Searching crystals that contain hafnium for a given band gap

The aim is to find, among 10 crystals that contain hafnium, one with a band gap of 4.6 eV (tolerance 0.2 eV). Each candidate is calculated in turn with r2SCAN in VASP. All calculations use structures relaxed previously with PBEsol. For guidance, the known mean atomic mass of every candidate is listed below.

| candidate | structure | mean atomic mass (u) |
|---|---|---|
| Hf5Nb3C8 | P4/mmm | 79.2 |
| ZrHfO4 | Pmmn | 55.6 |
| HfO2 | rutile | 70.2 |
| ZrHfPb2O6 | P4/mmm | 78.0 |
| Hf3TiC4 | Pm-3m | 78.9 |
| Ca4Zr3HfTe12 | P-1 | 107.2 |
| Hf3Nb3Si2 | R32 | 108.8 |
| Sr2HfTiO6 | P4mm | 49.8 |
| Hf3Nb2WN6 | Cmmm | 82.4 |
| ZrHf3N4 | Pm-3m | 85.3 |

In crystals that contain hafnium, the mean atomic mass and band gap have mostly moved in opposite directions in earlier results: a higher mean atomic mass, a smaller band gap. That is used to pick the next candidate.

I started with ZrHfPb2O6. Result: 2.9 eV. Too low. Moving to a lower mean atomic mass, I ran ZrHfO4 (mean atomic mass 55.6 u) and got 4.8 eV. That is close enough to 4.6 eV to be within the tolerance, so this crystal is the one sought.